For NbCoRhRu (Pmmm), the biaxial strain in the (001) plane required to bring the volume per atom to 14.194 Å³, within 0.030 Å³, was established by a series of PET-OMat-S calculations with UPET 0.3.1. The search is limited to the values 0, +1.5, +3 and +4.5 %, at which calculations can be performed.

The search was started at +4.5 %, where 14.611 Å³ was found.

The value obtained so far was too high. Since stretching a crystal usually gives it more volume, the search moved to +3 %, which gave 14.407 Å³.

From a straight line through the two most recent points, the target is expected at about +1.4 %. The run at +1.5 %, the nearest available setting, yielded 14.188 Å³.

This result agrees with the target within the tolerance, so that no further runs were required.